We search among 15 crystals of space group I4/mmm for one with a density of states near the Fermi level of 0.785 states/eV per atom within 0.030 states/eV per atom, computing one candidate at a time with LDA in CP2K 2026.2. The structures come from a prior relaxation with PBEsol. The mean atomic mass is already known for every candidate. The table lists it:

| candidate | mean atomic mass (u) |
|---|---|
| LaMn2Si2 | 61.0 |
| ZrCo2Si2 | 53.1 |
| LaCo2P2 | 63.7 |
| ZrFe2Sn2 | 88.1 |
| CsFe2As2 | 78.9 |
| FeNi3 | 58.0 |
| ScNi2Ge2 | 61.5 |
| VNi3 | 56.8 |
| MoSi2 | 50.7 |
| CaNi2P2 | 43.9 |
| YSc2N3 | 36.8 |
| VAl3 | 33.0 |
| Mn3Ga | 58.6 |
| Mg2ScPO2 | 26.1 |
| MnGaNi2 | 60.5 |

For crystals of space group I4/mmm, earlier results link a higher mean atomic mass with a higher density of states near the Fermi level in most cases. The next choice relies on this. For VAl3, the first candidate, we obtain a density of states near the Fermi level of 0.255 states/eV per atom. The result lies below the target. We move to a higher mean atomic mass and choose MnGaNi2 (60.5 u), which yields 0.447 states/eV per atom. To raise the result, we pick CsFe2As2, whose mean atomic mass is higher at 78.9 u. The calculation gives 0.872 states/eV per atom. Too high. Next comes ScNi2Ge2, with a lower mean atomic mass of 61.5 u. We obtain 0.772 states/eV per atom. This crystal is the one the search looks for, and the search ends after four runs.